### Finding the share of Li replaced by Na that gives Li2O (antifluorite) the volume per atom I want

To find the share of Li replaced by Na at which Li2O (antifluorite) has a volume per atom of 12.62 Å³ (within 0.30 Å³), I ran a series of PBEsol calculations with VASP 6.6.1. Keep in mind that the available settings are limited to 0, 25, 62.5, 87.5 and 100 %.

The search begins at 62.5 %, which gives 12.08 Å³. The value is below the target. With only one run there is no way to know which direction helps, so a second calculation at 0 % follows and yields 8.04 Å³.

The change went the wrong way, so the next run is at 87.5 %, on the other side. That yields 13.40 Å³. The target of 12.62 Å³ lies between the results for 62.5 % and 87.5 %, which are neighbouring settings, but neither result is within the tolerance. The closest is 62.5 % at 12.08 Å³, and a straight line between the two results would reach the target at about 73 %.